We search for the strain along [0001] under uniaxial stress that brings the mean nearest-neighbour distance of Ga2AsP (P3m1) to 2.374 Å ± 0.001 Å, using LDA in VASP. No settings other than -0.8, 0, +0.8 and +1.6 % can be run.

At 0 %, the first calculation yields 2.370 Å. The value so far is too low. Since stretching a crystal usually moves its atoms apart, the next run uses +1.6 %, which gives 2.382 Å. The last two runs, joined by a straight line, point to about +0.53 %. At +0.8 %, the nearest setting available, the result is 2.377 Å. The search ends without a match. The results at 0 % and +0.8 %, which are neighbours among the available settings, bracket 2.374 Å, yet both fall outside the tolerance. +0.8 % comes closest, at 2.377 Å. Linear interpolation puts the target near +0.46 %.